Target: an elastic constant C13 of 33.9 GPa, give or take 0.9 GPa. Candidates: 13 crystals of space group P3m1 that contain arsenic. Method: PBEsol in Quantum ESPRESSO 7.5, one crystal per run. The table lists the volume per atom of every candidate, taken from earlier calculations.

\begin{tabular}{lr}
\hline
candidate & volume per atom (Å³) \\
\hline
Ga2InAsP2 & 22.7 \\
MgCd2AsP & 21.0 \\
Ca2AsCl & 29.0 \\
ScAlAs2 & 25.4 \\
Al2SbAs & 25.9 \\
AlGaBiAs & 27.1 \\
Al3SbAs2 & 24.9 \\
Al2BAsP2 & 18.2 \\
B3BiAs2 & 15.7 \\
AlB3AsP3 & 14.0 \\
In2AsP & 26.7 \\
CaMg2AsP & 22.0 \\
B3SbAs2 & 15.0 \\
\hline
\end{tabular}

Among crystals of space group P3m1 that contain arsenic, a larger volume per atom has mostly gone with a lower elastic constant C13 in earlier results, so the search uses that.

The first crystal calculated is Ca2AsCl. Result: 23.1 GPa. Too low. So next a crystal with a smaller volume per atom: Ga2InAsP2, whose volume per atom is 22.7 Å³. It gives 38.0 GPa. Linear estimate from the last two results: a volume per atom of about 24.4 Å³. The closest remaining candidate is Al3SbAs2 (24.9 Å³). Result: 34.5 GPa. That settles it. This crystal is the one looked for.